The question is which pressure gives H4C5 (P2_1/c) a density of 1.34 g/cm³, with a tolerance of 0.01 g/cm³. HSE06+D3 calculations in VASP 6.6.1 settle it. The available settings are 0, 0.5, 1 and 1.5 GPa. No other setting can be run.

The search begins at 0 GPa, with a result of 1.24 g/cm³.

It is known that pressure raises the density. Because the current value is too low, the next run used 0.5 GPa and obtained 1.29 g/cm³.

A linear estimate puts the target at roughly 1.00 GPa, so the next run is at 1 GPa, the closest setting. It gives 1.34 g/cm³.

That result is within the tolerance, and the search stops after three runs.